# Selection from crystals with the Heusler structure by elastic constant C44

It was to be found which of 10 crystals with the Heusler structure reaches an elastic constant C44 of 53.92 GPa, within 2.00 GPa. For this, the candidates were calculated one at a time with PET-OMAD-S, using UPET.

Earlier calculations have already provided the volume per atom of every candidate. These values are listed here:

```
candidate	volume per atom (Å³)
LiCu2Ge	12.22
HfAlAu2	17.46
Li2AgGe	14.46
Li2MgIn	18.29
HfGaAu2	17.51
LiGa2Pt	14.08
LiPd2Sn	15.25
Li2InAg	16.34
LiPd2Ge	13.36
LiPd2Pb	16.29
```

For crystals with the Heusler structure, a larger volume per atom has been found in earlier results to go mostly with a lower elastic constant C44. The choice was guided by this. The first calculation was done for LiPd2Pb and gave an elastic constant C44 of 37.50 GPa. Too low, so the search moved to a smaller volume per atom, choosing Li2AgGe at 14.46 Å³. It gave 53.32 GPa. The target of 53.92 GPa is met within the tolerance, so this crystal is the one that was sought.